We determine the biaxial strain in the (001) plane at which Cu2HgSiTe4 (I-42m) attains a maximum zone-centre phonon frequency without LO shift of 367.4 cm⁻¹ to within 0.8 cm⁻¹, using PBEsol in GPAW. Runs can be carried out only at -3.6, -2.4, -1.2 and 0 %, with no intermediate settings.

Starting from 0 %, the calculation gives 351.2 cm⁻¹.

The opening run at the edge of the range produced a value that is too low. With one side excluded, the search continues at -2.4 %, which yields 362.1 cm⁻¹.

From a straight line through the last two runs, the target lies near -3.6 %. Running at the nearest setting, -3.6 %, yields 367.3 cm⁻¹.

This lies within the tolerance, and the search ends after three runs.

The runs, in the order carried out, are collected in the following table.

| strain (%) | max. phonon at Γ, no LO shift (cm⁻¹) |
|---|---|
| 0 | 351.2 |
| -2.4 | 362.1 |
| -3.6 | 367.3 |